Using GPAW with HSE06@PBE, candidates from 11 crystals that contain bromine are calculated one by one until one has a band gap of 3.9 eV within 0.1 eV. Before the calculations, each structure was relaxed with PBE+D3(BJ).

For guidance, the known mean atomic mass of each candidate appears in the following table.

```
candidate           mean atomic mass (u)
SbBr3 (C2/m)                       90.37
ZrPbBr2O2 (P4mm)                   81.70
Mg2Br3Cl (P2/m)                    53.96
BeBr2 (Ibam)                       56.27
K2CaH2Br2 (P4/mmm)                 40.01
ZrHfBr3Cl5 (P1)                    68.67
In2PBr (Pmn2_1)                    85.13
Mg2IBr3 (P3m1)                     69.20
Zr2BrN2Cl (Pmm2)                   54.30
Bi2BrClO2 (P2_1/m)                 94.22
SbSBr (Pnma)                       77.91
```

For crystals that contain bromine, a higher mean atomic mass has mostly gone with a smaller band gap in earlier results. The choice is guided by that.

Starting with SbBr3 gives 2.9 eV.

Too low. Turning to a lower mean atomic mass, the next candidate is ZrPbBr2O2 (81.70 u), which gives 3.1 eV.

Since the result falls short of the target, Mg2IBr3 follows, with a lower mean atomic mass of 69.20 u, and yields 4.0 eV.

This is the crystal that was looked for. It meets 3.9 eV, and the search needed three runs.